Calculations with PW91 in SIESTA 5.4.2 are used to find the biaxial strain in the (110) plane at which the strain normal to the plane of Zn2HgSn3P6 (P-4m2) comes to 1.122 %, within 0.200 %. Runs are possible at -2, -1, +1 and +2 %, and not at any setting in between.

The result of the first run, at −2 %, is 2.019 %.

Here the value is too high, and a crystal that is stretched in a plane usually gets thinner across it. This points to −1 % as the next setting, which yields 1.027 %. This is within the tolerance of the target, so the search ends after two runs.